Calculations with HSE06, carried out in VASP, were used to determine the strain along [001] under uniaxial stress at which the band gap of In2AsP (P-4m2) equals 0.92 eV within 0.01 eV. Structural relaxation was carried out separately, with PBEsol, before the properties were computed. The search is restricted to the computed settings, namely 0, +1.5, +3 and +4.5 %.

The run at +4.5 %, the first of the series, gives 0.71 eV. A value that is too low at the outermost setting leaves only one direction open. This was the outcome of the first run, and the search continued with +3 %, which gave 0.79 eV. A straight line through the last two runs reaches the target at about +0.6 %. The nearest available setting is 0 %, which gives 0.92 eV. As the result falls within the tolerance, the search is complete.